# Searching among crystals that contain scandium for a crystal with a chosen transverse speed of sound

Calculations at the PET-OMAD-S level in UPET 0.3.1 are used here to find, one by one, which of 10 crystals that contain scandium has a transverse speed of sound of 2.55 km/s, within 0.10 km/s. From earlier calculations, mean nearest-neighbour distance is already known for each candidate:

```
candidate           mean nearest-neighbour distance (Å)
ScRu (CsCl type)                                 2.7401
Sc4GaN5 (R-3m)                                   2.2026
Sc4Al3GaN8 (Pm)                                  2.0783
Sc2Ga2InN5 (C2/m)                                2.1524
Sc4AlN5 (Immm)                                   2.1656
Sc4SeN3 (Pm-3m)                                  2.3732
Sc3Au2Rh (P-3m1)                                 2.7903
YScN2 (P2/m)                                     2.3114
NaScSe2 (R-3m)                                   2.7655
ScPt3 (Cu3Au type)                               2.7934
```

For crystals that contain scandium, earlier results indicate that transverse speed of sound mostly falls where mean nearest-neighbour distance is larger. The search uses this to pick candidates.

1. For the first candidate, YScN2, the transverse speed of sound comes out at 5.09 km/s.
2. Too high. Next is ScPt3, whose mean nearest-neighbour distance of 2.7934 Å is larger, with a result of 2.37 km/s.
3. From the last two results, a straight line points to a mean nearest-neighbour distance of about 2.7615 Å. Closest to that is NaScSe2, with 2.7655 Å, which gives 2.57 km/s.

The search is complete after three runs, since this crystal meets the target.